Search over biaxial strain in the (100) plane for the target volume per atom of WMo (Cmmm)

The task is to determine the biaxial strain in the (100) plane that brings the volume per atom of WMo (Cmmm) to 16.04 Å³ within 0.04 Å³. All runs use EAM in LAMMPS 22 Jul 2025. The accessible settings are limited to -2, -1, 0, +1 and +2 %.

Run 1 at 0 %: 15.84 Å³. Status: too low. Because stretching a crystal usually gives it more volume, the search moves to +1 %, which yields 16.04 Å³. This satisfies the tolerance, so no further runs are needed. Total: two runs.